At which pressure does the mean nearest-neighbour distance of InCuSn (P4mm) come to 2.880 Å, within 0.002 Å? The search answers this with PBEsol calculations in SIESTA. Calculations are available only at 0, 1, 2 and 4 GPa.

The search starts at 2 GPa. The result is 2.871 Å. A result that is too low calls for a change of setting. The change is chosen because pressure usually brings the atoms closer together. 1 GPa is taken next. It yields 2.881 Å. The target of 2.880 Å is reached within the tolerance. The search ends after two runs. Interpolation between the runs puts exactly 2.880 Å at about 1.10 GPa.